## Selecting among crystals of two elements by elastic constant C11

Among 11 crystals of two elements, the search looks for one with an elastic constant C11 of 107.35 GPa, within 20.00 GPa. Each candidate is calculated separately with LDA in GPAW 26.7.0.

For each candidate, the formation energy is already known from earlier calculations:

| candidate | structure | formation energy (eV/atom) |
|---|---|---|
| Co2P | antifluorite | −0.7117 |
| ZnO | zinc blende | −1.7036 |
| LaZn | CsCl type | −0.2625 |
| Al3Rh | Cu3Au type | −0.4881 |
| SiGe | R-3m | 0.0153 |
| Zn2Pb | antifluorite | 0.3261 |
| LaB6 | Pm-3m | −0.5689 |
| SiGe | wurtzite | 0.0344 |
| HfN | rock salt | −2.1467 |
| Zn3Sn | Cu3Au type | 0.1618 |
| Cd3Ni | Cu3Au type | 0.0488 |

Earlier results for crystals of two elements show that those with a higher formation energy mostly have a lower elastic constant C11. The search uses this to choose the next candidate.

The first run, for HfN, yields an elastic constant C11 of 691.75 GPa.

Too high. The next candidate, Cd3Ni, has a higher formation energy of 0.0488 eV/atom and gives 141.50 GPa.

The last two results define a straight line that meets the target at a formation energy of about 0.1851 eV/atom. The nearest remaining candidate, Zn3Sn at 0.1618 eV/atom, yields 112.26 GPa.

With this value inside the tolerance, the crystal is the one sought, and the workflow finishes after three runs.